**Which of the crystals that contain aluminium meets a target density**

Target: a density of 5.12 g/cm³, within 0.10 g/cm³. Candidates: 14 crystals that contain aluminium. Method: PET-MAD-S 1.6 in UPET, one candidate per run.

Known mean atomic masses of the candidates:

\begin{tabular}{lrr}
\hline
candidate & structure & mean atomic mass (u) \\
\hline
Al2GaBSb4 & Cm & 77.69 \\
Al4Cu3 & C2/m & 42.65 \\
TiTaAl2 & P3m1 & 70.70 \\
LaAlO3 & R-3c & 42.78 \\
AlGaBi2 & P-4m2 & 128.67 \\
Al2In4SbAs5 & Cm & 84.13 \\
Al2CuAg & R3m & 56.34 \\
AlIn2Sb3 & P-3m1 & 103.65 \\
AlInAs2 & P3m1 & 72.91 \\
LuHfNbAl & Pmm2 & 118.34 \\
Al6Sb5As & Pm & 70.47 \\
Sc3AlN4 & P-6m2 & 27.23 \\
Al2Ga4P3N3 & Pm & 38.98 \\
Al2Ga2C3 & R-3m & 32.78 \\
\hline
\end{tabular}

Earlier results for crystals that contain aluminium show that a higher mean atomic mass mostly goes with a higher density. This guides the choice.

Candidate one is Al6Sb5As, at 4.12 g/cm³. The value falls short of the target, which points to a higher mean atomic mass. Al2In4SbAs5, with 84.13 u, gives 5.09 g/cm³. This crystal is the one sought, and the search ends.